Among 10 crystals of three elements, the one with a minimum direct gap of 3.039 eV, within 0.200 eV, is sought. The minimum direct gap is calculated for one candidate at a time, with PBE in Quantum ESPRESSO. For the structures, an earlier relaxation with PBEsol was used. The mean atomic mass of each candidate is available beforehand. It is shown here.

| candidate | mean atomic mass (u) |
|---|---|
| SrBi2O6 (P-31m) | 66.84 |
| KSnAs (P6_3mc) | 77.58 |
| Zn3CdO4 (P-43m) | 46.57 |
| Bi2SO2 (I4/mmm) | 96.40 |
| LiAsF6 (R-3) | 24.48 |
| Y2In5N7 (R-3m) | 60.71 |
| ZrNF (half-Heusler) | 41.41 |
| Tl3AsSe3 (R3m) | 132.14 |
| GeSn3O8 (C2/m) | 46.40 |
| ZrHfO4 (P-4m2) | 55.62 |

The choice is guided by earlier results for crystals of three elements. In these, a higher mean atomic mass mostly went with a smaller minimum direct gap.

The first choice is ZrHfO4, with a result of 4.411 eV. The value is too high. The next candidate, KSnAs, has a higher mean atomic mass (77.58 u). For it, 0.505 eV is obtained. A straight line through the last two results puts the target at a mean atomic mass of about 63.33 u. Of the crystals left, Y2In5N7 comes nearest, with 60.71 u. It gives 0.882 eV. Among the untried candidates, none has a mean atomic mass between 55.62 u and 60.71 u. This interval is where the wanted crystal is expected, given the results so far and the search rule. The search is therefore ended without a hit. The closest value was 4.411 eV, for ZrHfO4.